The question addressed here is which biaxial strain in the (0001) plane gives MgCdTe2 (P3m1) a minimum direct gap of 1.28 eV, to within 0.01 eV. Runs are carried out with PBEsol in VASP 6.6.1. The set of permitted settings is limited to -1.5, -0.75, 0, +0.75 and +1.5 %, and any run must use one of these.

At +1.5 %, the starting point, the result is 1.20 eV.

Next is 0 %, which gives 1.28 eV. It was chosen because the first run, at an extreme of the range, gave a value below the target, so only one side of the range was left to search. With this the target of 1.28 eV is met to within tolerance, and no further runs are needed.